For a set of 9 crystals of space group Cc, a candidate with a longitudinal speed of sound of 4.67 km/s, within 0.07 km/s, was sought. The calculations were performed with the unnamed code and r2SCAN, one candidate at a time. The following table lists the candidates together with their mean nearest-neighbour distance, taken from earlier calculations.

| candidate | mean nearest-neighbour distance (Å) |
|---|---|
| ZnSnAsP | 2.4366 |
| NaH3SO5 | 1.3087 |
| Sc4Ga2Ge3O15 | 1.8496 |
| CdAg2SnTe3S | 2.6216 |
| CdSnAsP | 2.5622 |
| NaH3SeO5 | 1.3793 |
| Ag2HgSnTe3S | 2.6264 |
| InCuSeS | 2.3801 |
| MgAg2SnTe3S | 2.6048 |

Among crystals of space group Cc, a larger mean nearest-neighbour distance has been found in earlier results to go mostly with a lower longitudinal speed of sound, and the selection was guided accordingly.

A value of 4.34 km/s was obtained for the first candidate, CdSnAsP. The value being below the target, the next candidate was InCuSeS, which has a smaller mean nearest-neighbour distance (2.3801 Å). It gave 4.38 km/s. The result lay below the target. Accordingly, a candidate with a smaller mean nearest-neighbour distance was selected, namely NaH3SeO5 (1.3793 Å), which gave 4.06 km/s. With NaH3SeO5, the result departed from the target despite the rule of thumb, so the mean nearest-neighbour distance is evidently not decisive on its own. The search was then continued. Since the value fell short of the target, NaH3SO5, with a smaller mean nearest-neighbour distance of 1.3087 Å, was calculated next, yielding 4.66 km/s. Since this result lies within the tolerance, the search was concluded with this crystal.